### Adjusting the share of B replaced by Al to reach a required transverse speed of sound of BP (zinc blende)

A transverse speed of sound of 7.45 km/s, within 0.10 km/s, is targeted for BP (zinc blende) by varying the share of B replaced by Al. All runs were made in VASP 6.6.1 with PBEsol. Calculations can be carried out at 0, 33.3, 66.7 and 100 % only.

A first calculation was made at 33.3 %, giving 5.79 km/s.

As the result is too low and the direction is not yet clear from one point, 0 % was tried as well. This gives 7.38 km/s. The target of 7.45 km/s is thus met within tolerance, and the search stops here.